### A screen of crystals that contain cadmium for a chosen minimum direct gap

Among 11 crystals that contain cadmium, we look for a minimum direct gap of 0.84 eV, allowing a tolerance of 0.03 eV. The minimum direct gap is computed with optB88-vdW in SIESTA, one candidate at a time. Prior to these calculations, the structures were relaxed with r2SCAN. The mean atomic mass of each candidate is already known and is listed below.

| candidate | structure | mean atomic mass (u) |
|---|---|---|
| ZnCd5Te6 | P3m1 | 116.09 |
| Cd2TeS | Cm | 96.12 |
| ZnCdTe2 | Cm | 108.25 |
| GaIn3Cd2O8 | R-3m | 54.79 |
| ZnCd5S6 | P3m1 | 68.32 |
| CdSi2SnO6 | C2/c | 38.33 |
| ZnCd5Se6 | P3m1 | 91.77 |
| Cd5Se2S3 | Cm | 81.62 |
| Cd3TeSeS | Imm2 | 95.98 |
| ZnCdSnO4 | Pmma | 51.50 |
| Mg2Cd2HgTeSe4 | C2 | 91.75 |

Earlier results for crystals that contain cadmium show that those with a higher mean atomic mass mostly have a smaller minimum direct gap. This tendency guides the choice among the candidates.

For Cd3TeSeS, the first candidate, the minimum direct gap comes out as 0.51 eV. Because this is too low, the search moves to Cd5Se2S3, a crystal with a lower mean atomic mass of 81.62 u. Its result is 0.85 eV. The result for Cd5Se2S3, 0.85 eV, is within the tolerance, which completes the search after two runs.